There are 10 films with (100) faces to choose from. We look for one with an ionisation energy of 6.752 eV, within 0.100 eV. The ionisation energy is calculated with HSE06@PBE in GPAW, one candidate at a time. Before these calculations, all structures were relaxed with r2SCAN. The table below lists the band gap of each candidate from earlier calculations.

| candidate | crystal structure | film | band gap (eV) |
|---|---|---|---|
| ZrHf3O8(100) | Cmmm | 10.3 Å | 4.59 |
| NaMgSb(100) | P4/nmm | 11.5 Å | 1.43 |
| LaHS(100) | P4/nmm | 16.3 Å | 1.42 |
| ZrSeO(100) | P4/nmm | 3.6 Å | 2.40 |
| Li2GePbS4(100) | I-42m | 9.7 Å | 2.73 |
| GaTlTe2(100) | I4/mcm | 12.5 Å | 1.14 |
| NaNO2(100) | Imm2 | 8.9 Å | 4.22 |
| SrCl2(100) | Pnnm | 9.9 Å | 6.35 |
| AlInP2(100) | P-4m2 | 14.0 Å | 1.67 |
| CdHgS2(100) | Pca2_1 | 7.2 Å | 2.16 |

For films with (100) faces, earlier results link two properties. A larger band gap mostly comes with a higher ionisation energy. We pick candidates with this in mind. We start with LaHS(100). The result is 4.153 eV. The last result is too low. We therefore try ZrHf3O8(100), whose band gap of 4.59 eV is larger. This gives 8.158 eV. The last result is too high. We therefore try Li2GePbS4(100), whose band gap of 2.73 eV is smaller. This gives 6.763 eV. This is the crystal we were looking for. The search stops here.